Task for ScMn2CuS4 (P4/mmm): tune the pressure until the lattice parameter a hits 4.384 Å, within 0.005 Å. All runs use PBE in VASP. We can run the calculations only at 0, 2, 4 and 8 GPa.

We begin with 4 GPa, which yields 4.334 Å. We know that pressure usually shortens the lattice parameters. With the value too low, the next setting is 2 GPa, and it returns 4.358 Å. A straight line through the last two runs reaches the target at about -0.2 GPa. The nearest available setting is 0 GPa, and it gives 4.386 Å. The value is close enough to 4.384 Å, so the search closes after three runs.